Using Quantum ESPRESSO with PBEsol, the mean nearest-neighbour distance is calculated for one of 12 crystals with the Heusler structure after another, until one comes within 0.0200 Å of 2.6915 Å.

The table below gives the known mean atomic mass for each candidate.

\begin{tabular}{lr}
\hline
candidate & mean atomic mass (u) \\
\hline
ZrNi2Sb & 83 \\
LiGa2Pd & 63 \\
CoCu2Sn & 76 \\
Cs2HgSe & 136 \\
NbV2W & 95 \\
Li2InPb & 84 \\
TaGaCu2 & 94 \\
LiIr2Sn & 128 \\
MnNi2Si & 50 \\
MnNi2Ge & 61 \\
VAlFe2 & 47 \\
LiIn2Rh & 85 \\
\hline
\end{tabular}

The choice here is guided by earlier results for crystals with the Heusler structure, where a higher mean atomic mass has mostly come with a larger mean nearest-neighbour distance.

1. A first calculation for Li2InPb yields a mean nearest-neighbour distance of 2.9675 Å.
2. Since the result is above the target, a crystal with a lower mean atomic mass comes next. MnNi2Ge, at 61 u, gives 2.4747 Å.
3. From a straight line through the last two points, the target corresponds to a mean atomic mass of roughly 71 u. Among the remaining crystals, CoCu2Sn with 76 u comes closest. It gives 2.5854 Å.
4. That is too low, so the next candidate has a higher mean atomic mass: ZrNi2Sb, with 83 u. It gives 2.7006 Å.

So this is the crystal in question, and the search stops after four runs.